An effective hole mass of 0.46 mₑ, to within 0.04 mₑ, is wanted from among 14 crystals of four elements. The effective hole mass is worked out in VASP with PBE+rVV10L, one crystal at a time. Geometries come from an earlier relaxation with PBE.

Values of minimum direct gap for the candidates come from earlier calculations and are given below.

```
candidate	minimum direct gap (eV)
YScGa2N4 (R3m)	1.138
CsTlHBr (P4mm)	1.729
ZrHf2Pb3O9 (Cmm2)	2.498
Sr2HfTiO6 (Amm2)	3.220
CsTlIBr (P4/mmm)	2.741
MgAlInO4 (R3m)	2.626
Sr2ZrTiO6 (Amm2)	3.178
ZrTi2Pb3O9 (Cmm2)	2.893
TiSnPb2O6 (P4mm)	2.074
ScAlGa2N4 (R3m)	1.980
NaLuSeS (I4_1md)	1.923
TiSnPb2O6 (R3m)	2.554
Ti2GePbO6 (I4mm)	2.522
Y6ScInN8 (P2/m)	0.491
```

Earlier results suggest a rule for crystals of four elements. Those with a larger minimum direct gap mostly show a larger effective hole mass, and the next candidate is picked accordingly. First candidate: MgAlInO4. It gives 2.65 mₑ. Above the target, so the search moves to a smaller minimum direct gap. Y6ScInN8, with 0.491 eV, gives 0.44 mₑ. Having found the crystal that meets the target, the search stops after two runs.